Among 12 crystals that contain lead, which one has an elastic constant C44 of 73.2 GPa (within 3.0 GPa)? We compute candidates singly with MACE-MPA-0 in MACE 0.3.16. From earlier calculations we already know the volume per atom of every candidate. The table collects these values.

```json
[
  {"candidate": "Pb6SeS5", "structure": "P-3m1", "volume per atom (Å³)": 27.745},
  {"candidate": "Ti2SnPbO6", "structure": "P4/mmm", "volume per atom (Å³)": 12.424},
  {"candidate": "Li4ZnRh2Pb", "structure": "R3m", "volume per atom (Å³)": 15.153},
  {"candidate": "EuTi2PbO6", "structure": "P4/mmm", "volume per atom (Å³)": 12.372},
  {"candidate": "ZrNbPb2O6", "structure": "Fm-3m", "volume per atom (Å³)": 14.336},
  {"candidate": "LiAu2Sn2Pb", "structure": "R3m", "volume per atom (Å³)": 25.026},
  {"candidate": "Hf2SnPbO6", "structure": "P4/mmm", "volume per atom (Å³)": 14.299},
  {"candidate": "Cs4GePb3Br12", "structure": "Im-3m", "volume per atom (Å³)": 41.553},
  {"candidate": "PbSb2O6", "structure": "P-31m", "volume per atom (Å³)": 15.287},
  {"candidate": "RbPb2AsBr2", "structure": "P-6m2", "volume per atom (Å³)": 35.303},
  {"candidate": "CdPbSe2", "structure": "R-3m", "volume per atom (Å³)": 26.654},
  {"candidate": "ZrTi2Pb3O9", "structure": "P4mm", "volume per atom (Å³)": 14.737}
]
```

To choose candidates, we use a trend from earlier results: among crystals that contain lead, a larger volume per atom mostly comes with a lower elastic constant C44.

A first calculation for EuTi2PbO6 yields 97.2 GPa. That is too high, so we take a crystal with a larger volume per atom: PbSb2O6, with 15.287 Å³. It gives 34.2 GPa. Fitting a straight line to the last two results places the target at a volume per atom of about 13.482 Å³. Hf2SnPbO6, at 14.299 Å³, is the closest of those left, and its result is 58.9 GPa. Too low, so we turn to a smaller volume per atom and pick Ti2SnPbO6 (12.424 Å³). The result is 87.9 GPa. After four runs, the search stops short of the target of 73.2 GPa. Together, the rule and the results place the volume per atom between 12.424 Å³ and 14.299 Å³, but no untried candidate lies in that interval. Hf2SnPbO6 comes closest, at 58.9 GPa.